This page tracks a search: what biaxial strain in the (100) plane brings the volume per atom of TaVO5 (Pmn2_1) to 13.92 Å³, to within 0.05 Å³? The calculations use PET-OMat-S in UPET. Only -3, -1.5, 0, +1.5 and +3 % are available as settings for the runs.

We begin with -3 %, which gives 12.89 Å³. With the value too low, we turn to 0 %, because stretching a crystal usually gives it more volume. This run gives 13.38 Å³.

A straight line through the last two runs reaches the target at about +3.3 %. The nearest available setting is +3 %, which gives 13.89 Å³. The result falls within the tolerance, and we stop after three runs.